A screen of crystals of two elements for a given Fermi velocity

Which of 9 crystals of two elements has a Fermi velocity of 9.918 ×10⁵ m/s, within 0.200 ×10⁵ m/s? We calculate the Fermi velocity for one candidate at a time, with PBE+SOC in VASP. We did not relax the structures again. They had been relaxed with PBEsol before.

We start from the mean atomic mass, which is known for all candidates:

```
candidate   structure  mean atomic mass (u)
TaN         rock salt                 97.48
NbW2           I4/mmm                153.53
TiW2           I4/mmm                138.52
PtRh         I4_1/amd                149.00
SiGe2          I4/mmm                 57.78
HfRh3      Cu3Au type                121.81
ZrN         rock salt                 52.62
TiN         rock salt                 30.94
W2Mo           I4/mmm                154.54
```

Earlier results for crystals of two elements show a pattern. Those with a higher mean atomic mass mostly have a lower Fermi velocity. We use this to choose the next candidate.

We start with SiGe2. The result is 11.977 ×10⁵ m/s.

Too high. We need a higher mean atomic mass, so we take HfRh3 (121.81 u). It gives 4.335 ×10⁵ m/s.

The value is below the target. Next comes TaN, whose mean atomic mass is lower at 97.48 u. The result is 10.009 ×10⁵ m/s.

The result is close enough to 9.918 ×10⁵ m/s, and the search stops here.